# Screening crystals of space group R3m for a wanted elastic constant C33

The question here is which of 9 crystals of space group R3m has an elastic constant C33 of 153 GPa, within 10 GPa. We calculate the elastic constant C33 for one candidate at a time with PET-OMAD-S in UPET 0.3.1. For each candidate, the mean nearest-neighbour distance is already known from earlier calculations:

```
candidate	mean nearest-neighbour distance (Å)
Zr2Hf2Ti3N7	2.18
In4Sb2AsP	2.66
Al2Ga3Sb4As	2.59
ZrVWC2	2.13
Cd2TeS	2.60
GaInAsN	2.24
Al2GaInP4	2.38
Mg3Hg4Se5S2	2.56
Al5Sb4As	2.60
```

For crystals of space group R3m, earlier results suggest that the mean nearest-neighbour distance and the elastic constant C33 tend to move in opposite directions: a larger mean nearest-neighbour distance mostly means a lower elastic constant C33. That guides which candidate to try.

We start with GaInAsN, which gives 167 GPa. To bring the value down, we choose a crystal with a larger mean nearest-neighbour distance, namely Al2GaInP4 (2.38 Å). The result is 148 GPa. This crystal meets the target of 153 GPa within the tolerance, and the search ends.